This search looks for the pressure at which the maximum zone-centre phonon frequency without LO shift of KLiSe (P4/nmm) hits 390.9 cm⁻¹ to within 2.0 cm⁻¹, using PBEsol as implemented in VASP 6.6.1. Only 0, 1.5, 3 and 4.5 GPa are available as settings for a run.

We start at 0 GPa and get 370.1 cm⁻¹. The first run sat at one end of the available range and came out too low, so only settings on one side remain. The next run uses 3 GPa and gives 405.3 cm⁻¹. A linear estimate from the last two runs points to about 1.8 GPa. We run at the closest available setting, 1.5 GPa, and get 390.4 cm⁻¹. This is within the tolerance, and the search is complete after three runs.